Our aim is to find the strain along [1-100] under uniaxial stress at which ZrSe2 (CdI2 type) has a minimum optical phonon frequency of 133.2 cm⁻¹, within 0.2 cm⁻¹. To this end we carry out a series of MACE-MPA-0+D3(BJ) calculations in MACE 0.3.16. In answering this, we are restricted to the settings at which a run can be made, namely -2, -1, 0, +1 and +2 %.

Our first run is made at 0 % and returns 132.1 cm⁻¹.

This is too low, and a single run does not tell us which way to move, so we make a second run at -1 %. It gives 133.3 cm⁻¹.

Since this is within the tolerance of the target, the search ends at this point.

Between the runs, interpolation puts the point of exactly 133.2 cm⁻¹ near -0.92 %.